Among 8 crystals of space group I-42d that contain arsenic, which one has a formation energy of -0.275 eV/atom to within 0.010 eV/atom? I find out by calculating candidates one by one with AM05, in VASP 6.6.1. Earlier calculations give the following values of mean nearest-neighbour distance for the candidates.

```
candidate  mean nearest-neighbour distance (Å)
MgSiAs2                                 2.4272
SiPbAs2                                 2.5191
CdSiAs2                                 2.4370
CaSiAs2                                 2.4919
CdSnAs2                                 2.6341
CdGeAs2                                 2.5024
CdPbAs2                                 2.6665
SiSnAs2                                 2.4977
```

In earlier results for crystals of space group I-42d that contain arsenic, crystals with a larger mean nearest-neighbour distance mostly had a higher formation energy. I rely on this when picking the next candidate. The first candidate is CdPbAs2, and its formation energy comes out as 0.055 eV/atom. Too high. I therefore pick SiPbAs2, whose mean nearest-neighbour distance is smaller at 2.5191 Å, and obtain 0.042 eV/atom. Since the result lies above the target, I choose a candidate with a smaller mean nearest-neighbour distance. It is MgSiAs2 (2.4272 Å), and the result is -0.279 eV/atom. The search is complete after three runs, since this is the crystal sought.